# Matching a set density within a group of crystals that contain germanium

Which of 15 crystals that contain germanium has a density of 7.0 g/cm³, within 0.3 g/cm³? The density is calculated with MACE-MPA-0 in MACE, one candidate at a time. Already available for all candidates is the mean atomic mass:

```
candidate      structure  mean atomic mass (u)
Hf3Ge3N8             P-6                 61.82
Co2Pd2SiGe         P-6m2                 71.90
BaGeF6              R-3m                 40.49
Ni4Pt4Ge3Sn5          Pm                114.16
CoNiRuGe6           P3m1                 72.72
BaCu2GeO4          P-3m1                 50.13
HfAl4Si2GeO14         Cm                 29.05
TaWSi2Ge2           C2/m                 94.37
Ti3CoNi2Si2Ge         Pm                 49.86
Pt2SiGe           Pmn2_1                122.72
Si6GeC5             P31m                 25.10
Lu2Al2SiGe          Imm2                 84.10
TiVSi2Ge2             C2                 50.04
Ni6Si2Ge           P-62m                 53.44
Si14GeSn           P-42m                 36.53
```

In earlier results for crystals that contain germanium, mean atomic masses and densities mostly rise together, a higher mean atomic mass going with a higher density. This guides the choice.

The first candidate is BaCu2GeO4, with a density of 4.9 g/cm³.

Below the target, so a higher mean atomic mass is needed: Co2Pd2SiGe, at 71.90 u, gives 9.1 g/cm³.

A linear estimate places the target near a mean atomic mass of 61.02 u. Of the remaining candidates, Hf3Ge3N8 (61.82 u) is closest and yields 6.9 g/cm³.

The result meets 7.0 g/cm³ within the tolerance, and this crystal is the one looked for.